## On the choice of thickness of a film with (010) faces for a given mean nearest-neighbour distance of CoNi2Pd (C2/m)

Calculations with EAM, performed in LAMMPS 22 Jul 2025, are used to determine the thickness of a film with (010) faces at which the mean nearest-neighbour distance of CoNi2Pd (C2/m) equals 2.4795 Å to within 0.0010 Å. Calculations are available only at the following settings: 3.9, 5.2, 6.5 and 7.8 Å.

The first run, at 7.8 Å, gives 2.4905 Å. The first run used the extreme setting, and the value it gave is too high. Only settings on one side of the range remain, so 5.2 Å is tried next. It gives 2.4794 Å. The target of 2.4795 Å is thereby met within the tolerance, and the search stops here.